Which of 11 crystals that contain indium has an effective hole mass of 0.504 mₑ, within 0.020 mₑ? The effective hole mass is calculated with SCAN in VASP for one candidate at a time. The crystal structures used in these calculations had previously been relaxed with PBEsol. Earlier calculations give the band gap of each candidate, listed in the following table.

<table>
<tr><th>candidate</th><th>structure</th><th>band gap (eV)</th></tr>
<tr><td>Al2GaInN4</td><td>P-42m</td><td>2.3</td></tr>
<tr><td>GaInBi2O6</td><td>P-6m2</td><td>1.5</td></tr>
<tr><td>AlIn2Sb2P</td><td>I-4m2</td><td>0.5</td></tr>
<tr><td>Al2GaIn2Sb5</td><td>Cm</td><td>0.5</td></tr>
<tr><td>Al2In4SbP5</td><td>Pm</td><td>0.6</td></tr>
<tr><td>Al4InSb5</td><td>Cm</td><td>1.2</td></tr>
<tr><td>Sc2AlInN4</td><td>R-3m</td><td>1.8</td></tr>
<tr><td>ScIn3B2N6</td><td>Cm</td><td>0.7</td></tr>
<tr><td>GaIn2BN4</td><td>P3m1</td><td>0.7</td></tr>
<tr><td>Al2GaIn2P5</td><td>Cm</td><td>1.9</td></tr>
<tr><td>GaInAsP</td><td>Cm</td><td>0.4</td></tr>
</table>

Earlier results for crystals that contain indium show that those with a larger band gap mostly have a larger effective hole mass. This guides the choice of candidates.

For Al2GaIn2P5, the first candidate, the calculation gives 0.278 mₑ. To raise the value, the next candidate is Al2GaInN4, with a larger band gap of 2.3 eV. Its result is 0.511 mₑ. This crystal fulfils the condition, which concludes the search.